### Finding the biaxial strain in the (110) plane at which CoSi2 (fluorite) reaches a target volume per atom

Target: a volume per atom of 12.123 Å³ for CoSi2 (fluorite), within 0.020 Å³. Setting to vary: biaxial strain in the (110) plane. Each value is calculated with PET-MAD-S 1.6 in UPET. Only -2.25, -1.5, -0.75 and 0 % can be used as settings.

We start at 0 %. The result is 12.472 Å³.

The current result is too high. We know that stretching a crystal usually gives it more volume. So we move to -1.5 %. The result there is 12.238 Å³.

The linear estimate from the last two runs is about -2.24 %. We take -2.25 %, the closest available setting. The result is 12.114 Å³.

That is close enough to 12.123 Å³. We stop here.